HfSiSn2O8 (Cmmm): adjusting biaxial strain in the (001) plane to reach a given mean nearest-neighbour distance

Using ABINIT at the PBEsol level, we searched for the biaxial strain in the (001) plane giving HfSiSn2O8 (Cmmm) a mean nearest-neighbour distance of 1.9002 Å, within 0.0020 Å. We can carry out calculations at -1.5, 0, +1.5 and +3 %, and at no other settings.

At 0 % the result is 1.9134 Å. So far the result is too high, and stretching a crystal usually moves its atoms apart. That points to -1.5 %, which gives 1.9010 Å. That meets the tolerance, and the search finishes after two runs.